The task is to find which of 9 sheets that contain antimony has an effective electron mass of 0.93 mₑ, give or take 0.03 mₑ. Each candidate is calculated in turn with GLLB-SC, using GPAW. Before these calculations, each structure was relaxed with another method, r2SCAN. The table below gives the band gap for each candidate, taken from earlier calculations.

| candidate | band gap (eV) |
|---|---|
| Sb2AsPO8 | 5.763 |
| GeBiSbTe4 | 1.472 |
| SbPO4 | 7.464 |
| SbAsO4 | 5.906 |
| GeBiSbSe4 | 1.199 |
| SnBiSbS4 | 1.330 |
| GaSnSbS4 | 0.897 |
| ScBiSb2S6 | 2.082 |
| BaSb2Te4 | 1.493 |

Among sheets that contain antimony, a larger band gap has mostly gone together with a larger effective electron mass in earlier results, and the search makes use of this.

The calculation for SnBiSbS4, the first candidate, gives 0.20 mₑ. The last result lies below the target, which calls for a larger band gap. The candidate ScBiSb2S6, at 2.082 eV, yields 0.30 mₑ. A linear estimate from the two latest results suggests a band gap of roughly 6.820 eV. Among those not yet tried, SbPO4 is nearest, with 7.464 eV. Its result is 5.35 mₑ. This is too high, so the next candidate should have a smaller band gap: Sb2AsPO8, with 5.763 eV. It gives 0.94 mₑ. That result lies within the tolerance, which makes this crystal the one being sought. The search ends after four runs.